The goal is the biaxial strain in the (100) plane at which FeSeS (Pmn2_1) has a density of 6.47 g/cm³, to within 0.02 g/cm³. Runs use PBEsol in GPAW. Runs are only possible at the settings -2.4, -1.2, 0, +1.2 and +2.4 %.

A first run at 0 % yields 6.36 g/cm³. So far the result is too low. It is known that stretching a crystal usually lowers its density, so -2.4 % is the next setting to try. It gives 6.58 g/cm³. A linear estimate from the last two points puts the target near -1.2 %. We run at -1.2 %, the closest setting, and get 6.47 g/cm³. That meets the target of 6.47 g/cm³: at -1.2 %, the result is 6.47 g/cm³, after three runs.